This entry searches 12 point defects in crystals that contain gallium for a change in volume per atom of 2.8 %. A deviation of 0.2 % is accepted. Each candidate is calculated in turn with LDA in GPAW. The distance to the site's neighbours of every candidate is known from earlier calculations. It is listed below.

```
candidate    crystal structure                      defect  mean distance to neighbours (Å)
AgGaS2                   I-42d                      25% In                           2.4392
Al3GaP4                     Cc                     6.25% C                           2.0180
GaIn3P4                  P-43m                    6.25% Te                           2.7767
AlGaInAs3                 Pmm2  Ge-doped, cell of 24 atoms                           2.4845
Ga2TeSe                 P6_3mc   S-doped, cell of 32 atoms                           2.3981
Al3Ga4As7                   Cm  Si-doped, cell of 28 atoms                           2.4130
Al2Ga2As3P                  Pm                    8.33% Si                           2.3894
GaCuSe2                  I-42d  Zn-doped, cell of 32 atoms                           2.4002
Ga4Se3S                   P3m1                    6.25% Si                           2.3710
AlGaIn4As6                P3m1  Si-doped, cell of 36 atoms                           2.3913
AlGa4Sb5                   R3m  Te-doped, cell of 30 atoms                           2.7269
Ga5InSb3As3               P3m1   S-doped, cell of 36 atoms                           2.4542
```

The choice of candidate follows a rule for point defects in crystals that contain gallium. In earlier results, a larger distance to the site's neighbours mostly came with a larger change in volume per atom.

The first candidate is Ge-doped AlGaInAs3. Its change in volume per atom comes out as 1.3 %. A result that is too low calls for a larger distance to the site's neighbours. The candidate Te-doped AlGa4Sb5 has 2.7269 Å. It yields 1.4 %. The target is higher. Hence GaIn3P4 with 6.25% Te is tried, whose distance to the site's neighbours is larger at 2.7767 Å. Its value is 2.9 %. The calculation for GaIn3P4 with 6.25% Te gives 2.9 %. That meets the target of 2.8 %. The search took three runs.